# Crystals that contain phosphorus: selection by effective electron mass

This section searches 9 crystals that contain phosphorus for a crystal with an effective electron mass of 0.45 mₑ, allowing a deviation of 0.01 mₑ. Calculations with LDA in Quantum ESPRESSO 7.5 are carried out for one candidate after another.

From earlier calculations, the minimum direct gap is known for every candidate. The values are shown below.

| candidate | structure | minimum direct gap (eV) |
|---|---|---|
| Sr3P2O8 | R-3m | 5.947 |
| AlInAsP | P3m1 | 0.796 |
| Al4AsP3 | P3m1 | 1.935 |
| Al3AsP2 | P3m1 | 2.352 |
| Ga5As3P2 | I-4m2 | 0.958 |
| CsGe3P3 | Pmc2_1 | 1.262 |
| Al5SbAs3P | R3m | 0.715 |
| Al2AsP | P-4m2 | 1.307 |
| Al4AsP3 | P-43m | 1.131 |

Among crystals that contain phosphorus, a larger minimum direct gap has mostly gone with a larger effective electron mass in earlier results, and the search makes use of this.

1. For the first candidate, Al5SbAs3P, the calculated effective electron mass is 0.33 mₑ.
2. This is too low, so the next candidate should have a larger minimum direct gap: Al4AsP3 (P3m1), with 1.935 eV. It gives 0.33 mₑ.
3. Since the result is below the target, a crystal with a larger minimum direct gap is chosen next. This is Al3AsP2, whose minimum direct gap is 2.352 eV, and its result is 0.32 mₑ.
4. The calculation for Al3AsP2 does not follow the expected trend and takes the result further from the target. This indicates that more than the minimum direct gap is involved, and the search carries on. Since the result is below the target, a crystal with a larger minimum direct gap is chosen next. This is Sr3P2O8, whose minimum direct gap is 5.947 eV, and its result is 0.46 mₑ.

Since this result is within the tolerance of the target value, the search among the candidates is complete.